## Progress on finding a wanted minimum direct gap among crystals of space group P6_3mc that contain selenium

Which of 10 crystals of space group P6_3mc that contain selenium has a minimum direct gap of 1.32 eV, within 0.05 eV? We calculate the minimum direct gap one candidate at a time with r2SCAN+rVV10 in VASP 6.6.1. For each candidate, the mean nearest-neighbour distance is already known from earlier calculations:

| candidate | mean nearest-neighbour distance (Å) |
|---|---|
| HfTeSe | 2.754 |
| SnSe2 | 2.713 |
| PbSe | 2.805 |
| WTeSe | 2.605 |
| PtSeS | 2.442 |
| MoTeSe | 2.602 |
| SnSeS | 2.631 |
| WSeS | 2.453 |
| SnSe | 2.734 |
| GaInSe2 | 2.557 |

Earlier results for crystals of space group P6_3mc that contain selenium show that those with a larger mean nearest-neighbour distance mostly have a smaller minimum direct gap, and this guides the choice. First we calculate HfTeSe and obtain 0.88 eV. To bring the value up, we take SnSeS, a crystal with a smaller mean nearest-neighbour distance of 2.631 Å. The result is 1.33 eV. SnSeS meets the target with 1.33 eV, after two runs.